This page records a search among 10 crystals that contain nitrogen for an effective electron mass of 0.327 mₑ, within 0.020 mₑ. Each candidate is calculated in turn with PBE in CP2K 2026.2. All structures had been relaxed beforehand, with r2SCAN.

For reference, band gap is listed below for all candidates, taken from calculations made earlier.

| candidate | band gap (eV) |
|---|---|
| LiTaN2 (R-3m) | 1.5 |
| YScInN3 (Pm) | 1.2 |
| YScBN3 (Pm) | 0.9 |
| Ge2SnN4 (P2_1/m) | 1.3 |
| AlGaBN3 (P3m1) | 2.9 |
| Sc2Al2InN5 (Immm) | 1.4 |
| YScGaN3 (Pm) | 1.0 |
| YScAlN3 (Pm) | 0.6 |
| GeSn5N8 (Pm) | 0.5 |
| ScInN2 (Pmmn) | 1.7 |

Earlier results for crystals that contain nitrogen show that those with a larger band gap mostly have a larger effective electron mass. This was used to guide the choice of candidates.

The search is started with YScBN3. Its effective electron mass is found to be 0.683 mₑ. The result is above the target. GeSn5N8, whose band gap is smaller (0.5 eV), is calculated next, and 0.124 mₑ is obtained. Fitting a straight line to the last two results gives a band gap of about 0.6 eV. So YScAlN3 is next, at 0.6 eV. Its result is 0.332 mₑ. This crystal matches the target of 0.327 mₑ within the tolerance and is taken as the result of the search.